# A search for a target mean nearest-neighbour distance of AlGa2P3 (Imm2) by adjusting the shear strain between [001] and [100]

The question here is which shear strain between [001] and [100] brings the mean nearest-neighbour distance of AlGa2P3 (Imm2) to 2.3313 Å within 0.0010 Å. It is answered with PET-OMAD-S calculations in UPET 0.3.1. At settings other than 0, +2.25, +4.5 and +6.75 %, no runs could be done.

A first run at 0 % results in 2.3572 Å. With the first run at the limit of the range and its value too high, only the settings on the far side were left to try. +2.25 % came next and gave 2.3494 Å. A straight line through the last two runs reaches the target at about +7.5 %. The nearest available setting is +6.75 %, which gives 2.3312 Å. The difference from the target is within the tolerance, and the search was complete after three runs.